## Which of the films with (100) faces has the wanted ionisation energy

Target ionisation energy: 5.0 eV, within 0.1 eV. Candidates: 11 films with (100) faces. Calculated one by one, revPBE, SIESTA. Relaxation was done separately, with PBE. Below is the band gap for every candidate, taken from earlier calculations.

| candidate | crystal structure | film | band gap (eV) |
|---|---|---|---|
| ZrO2(100) | Pca2_1 | 5.3 Å | 3.763 |
| ZrHfO4(100) | I-4m2 | 4.0 Å | 4.460 |
| SrZrTiPbO6(100) | I-4 | 5.7 Å | 3.272 |
| HfO2(100) | P4_2/nmc | 3.6 Å | 3.983 |
| TaVO5(100) | Pmn2_1 | 7.5 Å | 1.959 |
| Zn2CdSeS2(100) | Imm2 | 4.0 Å | 2.764 |
| Ga5Sb4As(100) | I-4m2 | 8.7 Å | 0.570 |
| AlGaO3(100) | C2/m | 5.2 Å | 2.278 |
| NbAlO4(100) | C2/m | 17.5 Å | 3.144 |
| TiWO5(100) | Pmn2_1 | 5.7 Å | 1.845 |
| YSc4N5(100) | C2/m | 14.1 Å | 0.310 |

For films with (100) faces, a larger band gap mostly goes with a higher ionisation energy. That is from earlier results. We use it to pick the next candidate. Run 1 is TiWO5(100). Its ionisation energy comes out at 6.8 eV. Too high. Next comes YSc4N5(100), whose band gap is smaller at 0.310 eV. Its result is 3.3 eV. Linear estimate: band gap near 1.056 eV. Nearest remaining candidate is Ga5Sb4As(100), at 0.570 eV. Got 4.4 eV. Result: none. Wanted a crystal with a band gap between 0.570 eV and 1.845 eV. This follows from the results so far and the rule that guided the search. No remaining candidate has a value there. Ga5Sb4As(100) was nearest, at 4.4 eV.